Goal: among 15 crystals that contain aluminium, one with a transverse speed of sound of 4.796 km/s, within 0.090 km/s. Candidates run one by one with MACE-MPA-0+D3(BJ) in MACE.

Known mean atomic mass of the candidates:

\begin{tabular}{lrr}
\hline
candidate & structure & mean atomic mass (u) \\
\hline
AlGaSe3 & R32 & 66.7 \\
YAl2Ga4InN8 & Cm & 40.5 \\
Al2In2Bi3P & Pmm2 & 117.7 \\
LuAl3O6 & R3 & 35.2 \\
Al3Ga3SbAs5 & Cm & 65.5 \\
GaAlP2 & P-4m2 & 39.7 \\
Y2ScAlO6 & P-6m2 & 34.6 \\
Al2Ga2InP5 & Pm & 46.3 \\
AlGaInSb3 & P3m1 & 96.1 \\
ScHf2AlO7 & C2 & 49.2 \\
AlIn2AsP2 & P3m1 & 65.6 \\
YAlO3 & R32 & 32.8 \\
LuAlGa2O6 & Cm & 43.7 \\
Sc2AlInO6 & R3 & 32.8 \\
ScAlO3 & C2/m & 24.0 \\
\hline
\end{tabular}

Earlier results for crystals that contain aluminium show that those with a higher mean atomic mass mostly have a lower transverse speed of sound. This guides the choice.

LuAl3O6 first: 4.141 km/s. That is too low, so the next candidate has a lower mean atomic mass: ScAlO3, with 24.0 u. It gives 4.803 km/s. 4.803 km/s for ScAlO3 meets the target of 4.796 km/s, after two runs.